Which of these 10 crystals of space group F-43m has a maximum zone-centre phonon frequency without LO shift of 370.0 cm⁻¹, within 30.0 cm⁻¹? We find out by running PET-MAD-S 1.6 in UPET on one candidate at a time. We start with what we have, the mean atomic mass of every candidate:

```
candidate  mean atomic mass (u)
TiSiO4                       23
LiIn2Cu                      75
NaIn5S8                      61
Na2CdGe                      58
LiCdAuSn                    109
LuYMgOs                     120
ZrSiO4                       31
Li2HgSn                      83
Cu2AgSn                      88
HfSiO4                       45
```

Among crystals of space group F-43m, a higher mean atomic mass mostly goes with a lower maximum zone-centre phonon frequency without LO shift, judging by earlier results. That guides our choice here. The first candidate is ZrSiO4, which gives 1051.1 cm⁻¹. Since we're above the target, we try Cu2AgSn, with its higher mean atomic mass of 88 u. It gives 157.5 cm⁻¹. The linear estimate from our last two results points to a mean atomic mass of about 74 u. We take LiIn2Cu, nearest at 75 u, and get 257.4 cm⁻¹. A straight line through the last two results aims at a mean atomic mass near 60 u. So we run NaIn5S8, whose mean atomic mass of 61 u is the closest left, and get 361.8 cm⁻¹. This crystal fits 370.0 cm⁻¹, and the search ends here after four runs.